The task in this entry is to find the pressure at which the change in volume per atom of Fe (bcc) comes to -2.779 %, with a tolerance of 0.100 %. I use PBE in Quantum ESPRESSO. The available settings are limited to 2, 4, 6 and 8 GPa. No other settings can be run.

At 2 GPa the result is -1.013 %. The first run used a setting at one end of the available range, and its result was too high. Only the settings on one side of it are left, so I run 4 GPa next. It gives -1.913 %. On a straight line through the last two runs the target lies at about 5.9 GPa, so I go to 6 GPa, the nearest setting on offer. It gives -2.720 %. This is within the tolerance, so I stop here.